Finding the strain along [110] under uniaxial stress that sets the mean nearest-neighbour distance of CaTiO3 (I4/mcm)

We look for the strain along [110] under uniaxial stress at which CaTiO3 (I4/mcm) has a mean nearest-neighbour distance of 2.055 Å. A deviation of up to 0.001 Å is accepted. Each run is a PBE calculation with VASP. The list of possible settings is fixed: -3, -2, -1 and 0 %. Runs at other settings are not possible.

Run 1 is at 0 % and gives 2.059 Å. The search stands at a value that is too high. It is known that stretching a crystal usually moves its atoms apart. Following that, the next setting is -2 %. It gives 2.049 Å. The last two runs suggest, by a straight line, a setting of about -0.8 %. The closest we can use is -1 %. It gives 2.055 Å. The result falls within the tolerance. The search is done, with three runs in total.